Task: set the biaxial strain in the (001) plane so that the mean nearest-neighbour distance of ZnCdO2 (Cm) is 2.0403 Å, within 0.0009 Å. Method: MACE-MPA-0. Program: MACE. Runs are possible only at -4.5, -3, -1.5 and 0 %.

Run 1 is at -1.5 %. It gives 2.0469 Å. The value so far is too high. Since stretching a crystal usually moves its atoms apart, the next setting is -4.5 %. It gives 2.0345 Å.

From the last two runs, a straight line puts the target at about -3.1 %. At -3 %, the closest setting, the run gives 2.0407 Å. This is within the tolerance. The search ends.